# The volume per atom of crystals that contain lithium: looking for a match

Here, 13 crystals that contain lithium are candidates for a volume per atom of 11.53 Å³, with a tolerance of 0.40 Å³. Their volumes per atom are calculated singly with SevenNet-0+D3(BJ), run in SevenNet, until one fits. The table below gives the known mean atomic mass of every candidate.

| candidate | structure | mean atomic mass (u) |
|---|---|---|
| Li6LaYBi4 | P2/m | 92.1 |
| LiBiO2 | I4_1/amd | 62.0 |
| CsLiBi2O6 | R32 | 65.4 |
| Na3LiTa2Nb2O12 | Cm | 40.8 |
| LiSbO2 | P3m1 | 40.2 |
| Li6LaYAs4 | P2/m | 47.4 |
| KLiNb2O6 | R3 | 32.8 |
| LiF | rock salt | 13.0 |
| LiAlO2 | P4_12_12 | 16.5 |
| CsLiMn3O6 | C2 | 36.4 |
| LiTa2CuO6 | R-3 | 52.8 |
| LiBiO3 | R-3 | 52.8 |
| CsLiTeO4 | I-4 | 47.3 |

The choice of candidates is guided by a trend seen in earlier results for crystals that contain lithium, in which a higher mean atomic mass is mostly accompanied by a larger volume per atom.

The search starts with Na3LiTa2Nb2O12, which gives 16.05 Å³.

Too high, then. Moving to a lower mean atomic mass leads to LiAlO2 (16.5 u), for which the calculation returns 10.49 Å³.

Since the value is too low, the next candidate should have a higher mean atomic mass. CsLiMn3O6, with 36.4 u, gives 13.56 Å³.

With the value above the target, KLiNb2O6 is chosen for its lower mean atomic mass of 32.8 u. Its result is 12.63 Å³.

The search ends without a candidate to propose. Its guiding rule and the values computed so far narrow the mean atomic mass of the desired crystal to the range from 16.5 u to 32.8 u, and no candidate left untried falls inside it. Of the crystals examined, LiAlO2 came closest, at 10.49 Å³.